For Al6CoNiRu4 (Cmmm), the biaxial strain in the (001) plane that gives a volume per atom of 12.814 Å³, within 0.020 Å³, is sought here with PBEsol in the unnamed code. Calculations can be carried out only at the following settings: -1, 0, +1 and +2 %.

A first run at 0 % yields 12.683 Å³.

Physically, stretching a crystal usually gives it more volume. The value so far being too low, the next run uses +2 % and produces 12.959 Å³.

Using a straight line through the last two runs, the estimate is about +0.9 %. The nearest setting, +1 %, yields 12.820 Å³.

This is within the tolerance of the target, and the search ends.